Goal: find one of 10 crystals of space group P-3m1 with a c-axis thermal expansion coefficient at 300 K of 11.4 ×10⁻⁶/K, within 0.5 ×10⁻⁶/K. Candidates are calculated one by one with PBEsol in VASP 6.6.1.

Earlier calculations provide the Debye temperature for all candidates, as listed here.

| candidate | elastic Debye temperature (K) |
|---|---|
| Sc2AlN3 | 916.3 |
| TaNbC2 | 581.5 |
| Al3Cu2 | 441.8 |
| Ti2TaC2N | 757.4 |
| MgPb2Se3 | 223.6 |
| Zr2TaC2N | 651.0 |
| RhRu | 488.6 |
| Al2Ni | 475.3 |
| CaMg2Bi2 | 219.1 |
| Hf2TaC2N | 560.2 |

In earlier results for crystals of space group P-3m1, the Debye temperature and the c-axis thermal expansion coefficient at 300 K mostly move in opposite directions. A higher Debye temperature points to a smaller c-axis thermal expansion coefficient at 300 K. This guides the search.

First candidate: CaMg2Bi2. Result: 19.4 ×10⁻⁶/K. The result is above the target. Next is Hf2TaC2N, whose Debye temperature is higher, at 560.2 K. It gives 6.3 ×10⁻⁶/K. A linear estimate from the last two results gives a Debye temperature of about 427.4 K. The closest remaining candidate is Al3Cu2, at 441.8 K. The result is 11.4 ×10⁻⁶/K. The search is complete. This is the crystal it was looking for.